The search covers 12 crystals of space group P1. The goal is a formation energy of −0.531 eV/atom, within 0.030 eV/atom. Each candidate is calculated in turn with PBEsol in VASP 6.6.1.

Earlier calculations give the volume per atom for each candidate. They are listed below.

```
candidate	volume per atom (Å³)
ZnGa2CdCu2S6	19.431
Al5Ga3In4As6P6	23.140
Cd4TeSeS2	27.801
Zn2SnPbSb2As2	28.629
HfW3Se8	19.370
Al2Ga4As5P	22.304
MgZn3Si2Ge2N8	10.886
Hg2GeSnBi3P	31.422
SiSeS	23.605
K2Li8NbSbO10	10.810
Si22GeSn	20.652
Al2Ga4AsP5	20.602
```

In crystals of space group P1, volume per atom and formation energy mostly rise together, according to earlier results. So a larger volume per atom points to a higher formation energy. This guides the choice.

1. First comes K2Li8NbSbO10, with a formation energy of −2.104 eV/atom.
2. The value is too low. So the next pick is Cd4TeSeS2, whose volume per atom is larger, at 27.801 Å³. It gives −0.522 eV/atom.

This crystal is the one sought. No further candidates need checking.